The question here is what pressure brings the mean nearest-neighbour distance of Na2Cd3Te4 (P-43m) to 2.864 Å, to within 0.002 Å. Calculations with PBEsol in Quantum ESPRESSO answer it. Calculations were possible at 0, 0.5, 1 and 1.5 GPa, and at no other settings.

Starting at 0 GPa gives 2.895 Å. Pressure usually brings the atoms closer together. Given that the value is too high, 0.5 GPa is the sensible next setting, and it gives 2.884 Å.

Drawing a straight line through the last two results puts the target near 1.41 GPa. I ran the nearest setting, 1.5 GPa, and got 2.863 Å. That is within the tolerance, so the search stops here.

A summary of each run follows, listed in the order it was done.

```
pressure (GPa)  mean nearest-neighbour distance (Å)
0                                             2.895
0.5                                           2.884
1.5                                           2.863
```